The aim is to find, among 14 films that contain sodium, a crystal whose ionisation energy is 7.782 eV within 0.100 eV. We use HSE06@PBE in GPAW and calculate one candidate at a time. The crystal structures were relaxed beforehand with r2SCAN. The table below lists the band gap of each candidate, taken from earlier calculations.

```
candidate      crystal structure    film  band gap (eV)
Na2PtH6(110)               Fm-3m  10.2 Å            4.7
NaSbO3(11-20)                R-3   8.0 Å            3.7
Na3SbS4(001)               I-43m   7.1 Å            3.3
Na5LiC6(010)                Imm2  12.1 Å            4.7
Na2TeO3(100)                Pma2  21.2 Å            3.7
Na3PN2O6(010)               Imm2  10.5 Å            4.2
NaLuSeS(110)              I4_1md  11.9 Å            3.2
Na2Be2O3(001)             P2_1/c   4.9 Å            4.5
NaCNO(11-20)                 R3m   3.5 Å            6.2
Na3BiO4(010)                P2/c  13.4 Å            2.5
NaS(11-20)              P6_3/mmc  11.2 Å            2.3
NaCl(001)              rock salt   8.4 Å            6.4
Na3Sb(0001)             P6_3/mmc  14.3 Å            1.1
NaLuS2(11-20)               R-3m   7.7 Å            3.7
```

The choice is guided by a trend seen in earlier results for films that contain sodium: a larger band gap mostly means a higher ionisation energy.

The search begins with NaCNO(11-20). Its calculated ionisation energy is 7.629 eV. This is too low, so we go to a crystal with a larger band gap: NaCl(001), whose band gap is 6.4 eV. It gives 7.742 eV. This is the crystal we were after, which ends the search after two runs.